Here is the search for a minimum optical phonon frequency of 112 cm⁻¹, within 2 cm⁻¹, among 14 crystals of four elements. The minimum optical phonon frequency was calculated for one candidate at a time, with PET-OMat-S in UPET 0.3.1. Earlier calculations already give us the bulk modulus for every candidate, listed here:

| candidate | bulk modulus (GPa) |
|---|---|
| Ti4Al3CoCu8 (P4/mmm) | 126.8 |
| Pt2Ir2Si3Ge (Pm) | 181.1 |
| Ti2RuC2N (P-3m1) | 271.8 |
| AlGaIn3Sb5 (R3m) | 39.0 |
| Ti2NiIrSi2 (P2_1/m) | 185.5 |
| NiPdRuSi6 (Imm2) | 145.1 |
| Lu3CoPt2Bi3 (Imm2) | 87.3 |
| AlGaIrRu (P4mm) | 210.7 |
| Ga3In3As5P (Pmm2) | 53.5 |
| Zr2AlInN4 (Cmmm) | 189.3 |
| V6AlSiC4 (P-6m2) | 198.8 |
| TiTa2Co8Ir (Cm) | 210.0 |
| Ti3Nb3SnSb (R3) | 129.8 |
| Zr2TaWN2 (P4mm) | 136.0 |

Within crystals of four elements, earlier results point to a higher minimum optical phonon frequency for those with a higher bulk modulus in most cases, so I used that as a guide.

1. The search began with AlGaIn3Sb5, giving 22 cm⁻¹.
2. Too low, so I moved to a crystal with a higher bulk modulus, namely Ti2RuC2N (271.8 GPa), which gave 112 cm⁻¹.

So this is the crystal in question, and the search ended after two runs.